At which strain along [001] under uniaxial stress does the volume per atom of Li3PSe2S2 (Fmm2) reach 21.46 Å³, within 0.03 Å³? This question is answered by calculations with PBE in the unnamed plane-wave code. The setup permits calculations at -4.5, -3, -1.5 and 0 %, and no other values can be chosen.

We begin at 0 % and obtain 21.82 Å³. Because the current value is too high and stretching a crystal usually gives it more volume, the setting is moved accordingly. The run at −1.5 % gives 21.63 Å³.

The last two runs suggest, by a linear estimate, a setting of about −2.8 %. The closest one available is −3 %, and it yields 21.45 Å³. With this value the target of 21.46 Å³ is met within the tolerance, and the search is finished.